Screening of crystals that contain boron for effective hole mass

This memo describes a search among 9 crystals that contain boron for one with an effective hole mass of 0.39 mₑ, within 0.01 mₑ. Candidates are calculated one by one with LDA in Quantum ESPRESSO. Prior to these calculations, all structures were relaxed with PBE. The following table summarises the band gap of the candidates, taken from earlier calculations.

```json
[
  {"candidate": "BAs (wurtzite)", "band gap (eV)": 1.08},
  {"candidate": "B3PN2 (Cmc2_1)", "band gap (eV)": 2.94},
  {"candidate": "AlBP2 (Pm)", "band gap (eV)": 0.54},
  {"candidate": "B3P2N (Cmc2_1)", "band gap (eV)": 1.68},
  {"candidate": "Al3BP2N2 (Pm)", "band gap (eV)": 0.54},
  {"candidate": "BN (wurtzite)", "band gap (eV)": 4.98},
  {"candidate": "B3P2N (P3m1)", "band gap (eV)": 0.44},
  {"candidate": "BP (wurtzite)", "band gap (eV)": 0.95},
  {"candidate": "B6P5N (P31m)", "band gap (eV)": 0.86}
]
```

The selection relies on a trend seen in earlier results for crystals that contain boron: those with a larger band gap mostly have a larger effective hole mass.

The initial candidate is B3P2N (P3m1), which gives 0.36 mₑ.

To raise the result, the next crystal has a larger band gap: B6P5N, at 0.86 eV. Its calculation gives 0.39 mₑ.

This crystal meets the target of 0.39 mₑ within the tolerance and is the one sought.